The aim was a minimum direct gap of 0.604 eV for ZrHfSe2S2 (single layer), within 0.020 eV, by adjusting the biaxial strain in its plane. All runs were revPBE calculations in GPAW. The structures had already been relaxed with PBE before any of these calculations. We can run at -1, 0, +1 and +2 %, but not at anything in between or beyond those.

At 0 %, the starting point, the result was 0.725 eV.

Since the result is above the target and one run says nothing about the direction, I ran a second calculation at +1 %, which came to 0.845 eV.

Drawing a straight line through the last two results gives about −1.0 % for the target. The closest setting I could use was −1 %, and there the result was 0.598 eV.

That falls within the tolerance, so no further runs were needed.